A search among crystals that contain carbon for a given density

The aim of this search is to find which of 10 crystals that contain carbon has a density of 6.6 g/cm³, within 0.4 g/cm³. The density is calculated for one candidate at a time with PBEsol in the unnamed plane-wave code. The known values of mean atomic mass for the candidates are collected in the table below.

```
candidate  structure  mean atomic mass (u)
Hf2NbC2N        P3m1                  81.3
ZrSi7C8         P3m1                  24.0
TaNb3V2C6       C2/m                  52.8
Nb6Si2CO3         C2                  56.1
Si5SnC6         P3m1                  27.6
SiPb5C2         P3m1                 136.0
Hf3C2N         P-3m1                  95.6
HfTaC            R3m                 123.8
Si3SnC2       Cmc2_1                  37.8
TiTaWC3         I4mm                  74.8
```

Within crystals that contain carbon, earlier results suggest that the density is mostly higher where the mean atomic mass is higher. The candidates are chosen with this in mind.

The search started from ZrSi7C8, for which the calculated density is 3.6 g/cm³.

Because the result is too low, a candidate with a higher mean atomic mass followed, namely TaNb3V2C6 with 52.8 u. The calculated value is 8.5 g/cm³.

The last two results, taken on a straight line, point to a mean atomic mass of approximately 41.6 u. This is best matched among the remaining crystals by Si3SnC2, with 37.8 u. The result was 4.5 g/cm³.

The search now ends without a result. According to the results so far and the rule that directed the search, a mean atomic mass between 37.8 u and 52.8 u would be needed. None of the candidates not yet tried has a value in that range. The closest result belongs to TaNb3V2C6, with 8.5 g/cm³.